The task is to find the pressure at which the volume per atom of Mg2ZnCdO4 (R-3m) reaches 10.115 Å³, within 0.040 Å³. We answer it with PET-OMat-S calculations in UPET 0.3.1. Here the available settings are 0, 5, 10 and 15 GPa, and results exist for no others.

At 0 GPa, the first run gives a value of 10.764 Å³. We know that pressure lowers the volume per atom. With the value so far too high, this tells us to continue with 5 GPa, and that run yields 10.423 Å³.

The linear estimate from the last two runs is about 9.5 GPa, so the next run is at the nearest available setting, 10 GPa. It gives 10.132 Å³. This is within the tolerance, so the search ends here after three runs.